## Formation energy across crystals of four elements

Target: a formation energy of -0.68 eV/atom, within 0.10 eV/atom. The candidates are 12 crystals of four elements. We run r2SCAN+D3(BJ)-ATM calculations in the unnamed plane-wave code, one crystal after another.

Earlier calculations give the volume per atom of each candidate. The table below lists them.

```
candidate    structure  volume per atom (Å³)
Ga4Te2SeS           Cm                  27.0
Ba2TaAlO6        Fm-3m                  12.6
Mg4SiSnO8        F-43m                  10.3
BaCaSn2O6        I-42m                  13.3
Mg2Zn2CdTe5       Imm2                  31.5
Al2GaIn2N5         R3m                  12.5
Li2TaNbO6          R-3                  10.5
Zn2SiSnO6           R3                   9.7
Hf2NbWO8            Cm                  12.9
InBPN             P3m1                  13.8
ZrPtSe2S2         P2/m                  22.6
Li2In2SeS3          C2                  23.3
```

We pick candidates using earlier results for crystals of four elements. In that group, volumes per atom and formation energies mostly rise together. The first candidate is Ba2TaAlO6. Its formation energy comes out as -3.34 eV/atom. The value falls short. Mg2Zn2CdTe5 has a larger volume per atom, namely 31.5 Å³. We calculate it and get -0.73 eV/atom. This crystal matches the target within the tolerance. The search is done.